For TiBr2 (single layer), the strain along a shortest lattice vector under uniaxial stress is sought at which the band gap equals 0.69 eV to within 0.01 eV. The runs are done with HSE06 in Quantum ESPRESSO. Geometries were taken from a prior relaxation with r2SCAN. The available settings are limited to -1.2, 0, +1.2 and +2.4 %.

The search starts at 0 %, which gives 0.80 eV.

Too high, but the direction is not yet known, so the next run is at +1.2 %. It gives 0.68 eV.

The value is close enough to the target, so no further run is needed. The search took two runs.

The runs, interpolated, put exactly 0.69 eV at about +1.10 %.